# Search among crystals of three elements for a target mean nearest-neighbour distance

Which of 13 crystals of three elements has a mean nearest-neighbour distance of 2.82 Å, within 0.03 Å, is determined with PET-OMAD-S in UPET 0.3.1, the mean nearest-neighbour distance being calculated for one candidate at a time. The table below gives the mean atomic mass, which is known beforehand for each candidate.

| candidate | structure | mean atomic mass (u) |
|---|---|---|
| LiBO2 | I-42d | 12.44 |
| Pt4Si3Ge | Pmc2_1 | 117.15 |
| V5SiB2 | I4/mcm | 38.05 |
| HfSnTe4 | I-4 | 134.60 |
| In3AsP2 | P3m1 | 80.22 |
| K2PtBr6 | P4/mnc | 83.63 |
| LuTa3O9 | P2_1/m | 66.29 |
| Ge4TeS3 | R-3m | 64.29 |
| KGeI3 | cubic perovskite | 98.49 |
| LuTaS2 | P-6m2 | 105.01 |
| HfTiC2 | I4_1/amd | 62.59 |
| GaInP2 | Cm | 61.62 |
| CdHg2Te3 | Cm | 149.40 |

The choice is guided by earlier results for crystals of three elements, in which those with a higher mean atomic mass mostly have a larger mean nearest-neighbour distance. The first candidate is LiBO2, for which a mean nearest-neighbour distance of 1.60 Å is obtained. This is too low, so a crystal with a higher mean atomic mass is taken next: Pt4Si3Ge, with 117.15 u. It gives 2.43 Å. The result falls short of the target, and a candidate with a higher mean atomic mass is therefore chosen, namely CdHg2Te3 (149.40 u). It yields 2.81 Å. This crystal matches the target of 2.82 Å, and the search is stopped.